At which strain along [110] under uniaxial stress does the mean nearest-neighbour distance of YInN2 (P4/nmm) come to 2.2778 Å, within 0.0010 Å? Calculations with PET-MAD-S 1.6+D3(BJ) in UPET give the answer. Calculations are available only at the following settings: -1.6, -0.8, 0, +0.8 and +1.6 %.

The search begins with a run at -1.6 %. The result is 2.2848 Å. The first run was made at an extreme setting, and the result was above the target. Only one side of the range is left to try. With 0 % the value is 2.2727 Å. From a linear estimate based on the last two runs, the target should lie at about -0.67 %. Running at -0.8 %, the closest available setting, gives 2.2785 Å. That is close enough to the target of 2.2778 Å, and the search ends after three runs.

For reference, all of these runs are collected in the following table, in the order they were carried out.

\begin{tabular}{lr}
\hline
strain (\%) & mean nearest-neighbour distance (Å) \\
\hline
-1.6 & 2.2848 \\
0 & 2.2727 \\
-0.8 & 2.2785 \\
\hline
\end{tabular}